# Searching among crystals that contain oxygen for a crystal with a set band gap

I search 14 crystals that contain oxygen for a band gap of 3.0 eV, within 0.1 eV, calculating each candidate in turn with revPBE+D3(BJ) in GPAW. For the structures, I used the result of a relaxation with PBEsol done before these runs.

The table below lists the mean atomic mass of each candidate, which is already known.

```
candidate	structure	mean atomic mass (u)
ZnSiO3	Cm	28
AlIn3O6	R3	47
GaInCu2O4	P-3m1	47
CsLiBi2O6	R3	65
MgZn2CdO4	P3m1	41
AlInCu2O4	P-6m2	42
NaLiBi2O6	R3	54
NaGaGe2O6	C2/c	33
SiGeSn2O8	Pm	39
AlInO3	R3c	38
KLiBi2O6	R3	56
MgZnO2	Pmmn	30
Li4TeO5	P-1	24
Bi2SeO2	I4/mmm	106
```

In earlier results for crystals that contain oxygen, the band gap mostly went down when the mean atomic mass went up. This guides the search.

First I calculate CsLiBi2O6 and get 0.0 eV. Too low, so I move to a lower mean atomic mass and pick Li4TeO5 (24 u). The result is 3.0 eV. That matches the target of 3.0 eV within the tolerance, and I stop after two runs.